# Choosing the biaxial strain in the (001) plane at which Ca2Cr2O5 (Pbam) attains a required mean nearest-neighbour distance

This section looks for the biaxial strain in the (001) plane at which the mean nearest-neighbour distance of Ca2Cr2O5 (Pbam) comes to 1.994 Å (to within 0.001 Å). The calculations use PBEsol in the unnamed code. The choice of settings is limited to -2, -1, 0, +1 and +2 %, and no further values can be calculated.

At 0 %, the starting point, the result is 1.991 Å. The value so far is too low. Since stretching a crystal usually moves its atoms apart, the next setting to try is +2 %, which gives 2.000 Å.

A straight line through the last two runs reaches the target at about +0.7 %. The nearest available setting is +1 %, which gives 1.994 Å. This is within the tolerance of the target, and the search is complete.